Target: a band gap of 5.073 eV, with a tolerance of 0.200 eV. Candidates: 11 crystals of two elements. Each is calculated in turn with PBE+D3 in CP2K. The table below lists the mean nearest-neighbour distance for each candidate, taken from earlier calculations.

| candidate | structure | mean nearest-neighbour distance (Å) |
|---|---|---|
| GaS | P-6m2 | 2.35 |
| AuI | P4_2/ncm | 2.68 |
| LiF | rock salt | 2.00 |
| InN | rock salt | 2.35 |
| LiBr | wurtzite | 2.50 |
| BaCd | CsCl type | 3.67 |
| Ag2S | Pn-3m | 2.34 |
| BN | wurtzite | 1.56 |
| ZnSn3 | P6_3/mmc | 3.23 |
| ZnSe | P6_3mc | 2.46 |
| BaO | rock salt | 2.78 |

The choice is guided by earlier results for crystals of two elements, where a larger mean nearest-neighbour distance mostly went along with a smaller band gap.

Candidate one: ZnSn3. Result: 0.000 eV. The result is below the target, which points to a crystal with a smaller mean nearest-neighbour distance. For Ag2S, with a mean nearest-neighbour distance of 2.34 Å, the value obtained is 1.522 eV. Because the result is too low, BN is calculated next. Its mean nearest-neighbour distance of 1.56 Å is smaller, and it yields 5.231 eV. This crystal meets the target, and the search ends after three runs.